## Searching crystals that contain aluminium for a crystal with a target minimum direct gap

Among 10 crystals that contain aluminium, I searched for one whose minimum direct gap is 2.9 eV to within 0.2 eV. Each candidate was calculated separately with G0W0@PBE in VASP 6.6.1. The crystal structures were relaxed beforehand with PBEsol.

The candidates and their known mean atomic mass are as follows.

```
candidate  structure  mean atomic mass (u)
GaAlAs2       Pmc2_1                    62
ScAl2GaN4        I-4                    28
YAlO3       P6_3/mmc                    33
NaAlS2      I4_1/amd                    29
Cs2LiAlH6      Fm-3m                    31
NbAlO4          C2/m                    31
AlInAs2          R3m                    73
Al2SeS        Pmn2_1                    41
Al2GaInN4        I-4                    37
KAlAgF5         Pmmm                    34
```

Among crystals that contain aluminium, earlier results indicate that a higher mean atomic mass usually comes with a smaller minimum direct gap. This tells me which candidate to try.

1. I started with Al2GaInN4 and obtained 3.3 eV.
2. To bring the value down, I picked GaAlAs2, with a higher mean atomic mass (62 u), and got 1.8 eV.
3. The two latest results, joined by a straight line, point to a mean atomic mass of roughly 44 u. I chose Al2SeS, whose mean atomic mass of 41 u is closest, and got 2.8 eV.

That matches the target of 2.9 eV within the tolerance, so this is the crystal I was after.